Which of the tantalum-doped crystals that contain oxygen has the wanted maximum gap near the Fermi level

Among 11 tantalum-doped crystals that contain oxygen, I looked for one with a maximum gap near the Fermi level of 0.885 eV, give or take 0.070 eV. Each candidate was calculated separately with PBE in VASP. Here is the change in volume per atom for each candidate, taken from earlier calculations:

```
candidate   crystal structure                      defect  change in volume (%)
ScNbO4                 Pmc2_1  Ta-doped, cell of 24 atoms                 0.027
Li2TiWO6                   R3  Ta-doped, cell of 40 atoms                 0.790
ZnSnO3                   C2/m  Ta-doped, cell of 30 atoms                 1.053
Ba2MgWO6                Fm-3m  Ta-doped, cell of 40 atoms                 0.842
NaLiNb2O6                  R3  Ta-doped, cell of 40 atoms                −0.177
Zr2SiGeO8                 I-4  Ta-doped, cell of 24 atoms                −1.304
ZrGeO4                 Pmn2_1  Ta-doped, cell of 24 atoms                 0.407
Ba3SrNb2O9              P-3m1  Ta-doped, cell of 30 atoms                −0.124
NbVO5                      Cm  Ta-doped, cell of 28 atoms                −0.465
Ba2ZrHfO6              P4/mmm  Ta-doped, cell of 40 atoms                −0.615
SnPb2O4              P4_2/mbc  Ta-doped, cell of 28 atoms                 0.269
```

What helps here is that, in earlier results for tantalum-doped crystals that contain oxygen, a larger change in volume per atom has mostly come with a smaller maximum gap near the Fermi level. So the change in volume per atom can guide which one to check.

The first calculation is for Ta-doped NaLiNb2O6. It gives 3.230 eV. Since the result is above the target, I picked a crystal with a larger change in volume per atom, Ta-doped ZnSnO3 with 1.053 %, and got 0.841 eV. This one meets the target of 0.885 eV, so the search ends here after two runs.